For LiZnAs (half-Heusler), the question is which pressure gives a minimum direct gap of 1.86 eV, to within 0.02 eV. It is answered with B1WC calculations in VASP 6.6.1. Structures come from an earlier relaxation with r2SCAN. No settings other than 0, 1.5, 3, 4.5 and 6 GPa are available for calculation.

First run: 1.53 eV at 0 GPa.

The first run used a setting at one end of the available range, and its value was too low. Only settings on one side therefore remain, and the next is 3 GPa, which gives 1.79 eV.

A straight line through the last two runs reaches the target at about 3.8 GPa. The nearest available setting is 4.5 GPa, which gives 1.91 eV.

Neither 3 GPa nor 4.5 GPa, adjacent among the available settings, lands within the tolerance of the target value, though 1.86 eV lies between their results. Closest: 4.5 GPa, giving 1.91 eV. Interpolating linearly gives roughly 3.9 GPa.